Finding the biaxial strain in the (0001) plane that gives Li2AgHF2 (P-3m1) a chosen volume per atom

This section looks for the biaxial strain in the (0001) plane at which the volume per atom of Li2AgHF2 (P-3m1) comes to 10.05 Å³ (to within 0.05 Å³). The calculations use PET-MAD-S 1.6 in UPET. Calculations can be run only at the following settings: -3, -1.5, 0, +1.5 and +3 %.

We begin at −3 %, which gives 9.57 Å³.

As things stand the result is too low. We know that stretching a crystal usually gives it more volume, and this points towards −1.5 %. That setting gives 9.82 Å³.

Drawing a straight line through the last two results, we expect the target at about −0.1 %. The nearest setting we can use is 0 %. It gives 10.07 Å³.

The result falls within the tolerance, so no further runs are needed. In all, three runs were made.